Finding the biaxial strain in the (100) plane that gives GeS2 (I-42d) a chosen density

We want the biaxial strain in the (100) plane at which GeS2 (I-42d) has a density of 3.146 g/cm³, within 0.007 g/cm³. To find it, runs are made with PBEsol in GPAW. Only the settings -1, 0, +1 and +2 % are available for calculation.

The search starts at 0 %. The result there is 3.240 g/cm³.

So far the result is too high. Given that stretching a crystal usually lowers its density, the setting on the side indicated is +1 %, and it yields 3.194 g/cm³.

A linear estimate from the last two runs puts the target at roughly +2.0 %. We therefore run at +2 %, the closest available setting, and obtain 3.148 g/cm³.

The value lies inside the tolerance, so the search finishes with three runs.